Using PET-OMAD-S in UPET 0.3.1, we search for the pressure at which the Poisson's ratio of GaSb (zinc blende) equals 0.2767 to within 0.0030. In answering this, we are restricted to the settings at which a run can be made, namely 0, 1, 2, 3 and 4 GPa.

The first run, at 3 GPa, gives 0.3160. This is too high, and a single run does not tell us which way to move, so we make a second run at 4 GPa. It gives 0.3286. By a linear estimate from the last two runs, the target should lie at about -0.1 GPa. The run at 0 GPa, the nearest setting available, gives 0.2699. The results at 0 GPa and 3 GPa bracket the target. We therefore run at 2 GPa, between the two, and obtain 0.3019. We know now that the target lies between the values at 0 GPa and 2 GPa. A run at 1 GPa, in between, gives 0.2872. The target of 0.2767 falls between the results for 0 GPa and 1 GPa, two adjacent settings, and neither is close enough to count. We therefore report the closer one, 0 GPa, with 0.2699, and note that a linear estimate puts the target at about 0.4 GPa.